The task is to find, among 12 crystals of space group Pmmm, a crystal with a density of 6.665 g/cm³ give or take 0.300 g/cm³. We work through the candidates one by one, using MACE-MPA-0 in MACE 0.3.16. For every candidate, the mean atomic mass is known in advance and listed below.

```
candidate    mean atomic mass (u)
Al6Cu5Rh                     48.5
Cr4CN3                       32.8
Hf2SiGe                     114.4
CoNiSiGe                     54.6
Cs2Ge2I3Br3                 103.1
Ta3Nb5                      125.9
FeCo2Pt3                    126.5
Fe2Ni3Pt3                   109.1
FeNi2Mo                      67.3
SnPb2Se3                    128.3
Hf2TiVSi4                    71.0
HfTi3O8                      37.5
```

Among crystals of space group Pmmm, a higher mean atomic mass usually goes with a higher density, according to earlier results. This helps us decide which candidate to try next. We begin with Fe2Ni3Pt3, which gives 13.742 g/cm³. That is too high, so next we take a crystal with a lower mean atomic mass: Cr4CN3, whose mean atomic mass is 32.8 u. It gives 6.521 g/cm³. That makes this crystal the one we wanted, and the search is done.